## A search over the biaxial strain in the (0001) plane for a target in-plane stress of GaAs (wurtzite)

I ask at which biaxial strain in the (0001) plane the in-plane stress of GaAs (wurtzite) reaches 4.3 GPa, within 0.5 GPa, and answer this with MS2 calculations in GPAW 26.7.0. The settings available to me were -3, -1.5, +1.5 and +3 %, and I have no results in between.

The initial run at +1.5 % gives a value of 2.5 GPa. At this point my result was too low. It is known that more stretching needs more tensile stress, so the next setting I chose was +3 %, and it yielded 4.6 GPa. The result agrees with 4.3 GPa within the tolerance, which concluded the search. In total I made two runs. By interpolation between the runs, a value of exactly 4.3 GPa corresponds to roughly +2.79 %.